We look for the strain along [001] under uniaxial stress at which Y3AlGaIn3N8 (Cm) has a volume per atom of 12.361 Å³. A result within 0.010 Å³ of this counts as a match. All runs use PET-OMAD-S in UPET 0.3.1. We cannot choose any setting we like here. The only ones we can run are -1.2, 0, +1.2 and +2.4 %.

The first run, at 0 %, gives 12.302 Å³. The value so far is too low. We know that stretching a crystal usually gives it more volume, so the next setting should lie on the side this points to. We try +1.2 %, which gives 12.362 Å³.

This is within the tolerance, so we stop. In total the search needed two runs. An interpolation between the runs places exactly 12.361 Å³ at roughly +1.18 %.